The task was to set the biaxial strain in the (0001) plane so that NaBeSb (P6_3/mmc) had a volume per atom of 22.43 Å³, within 0.04 Å³. Calculations with PBEsol in VASP answered it. The available settings were -2.4, -1.6, -0.8 and 0 %. No others could be used.

First we tried -2.4 %. That gave 21.86 Å³.

The current value was too low. The next step followed from the fact that stretching a crystal usually gives it more volume. We chose -1.6 %. It gave 22.14 Å³.

A straight line through the last two runs reached the target at about -0.77 %. The nearest available setting was -0.8 %. It gave 22.41 Å³.

This lay within the tolerance of the target, so we stopped.

The table shows each run in turn, from the first to the last.

```
strain (%),volume per atom (Å³)
-2.4,21.86
-1.6,22.14
-0.8,22.41
```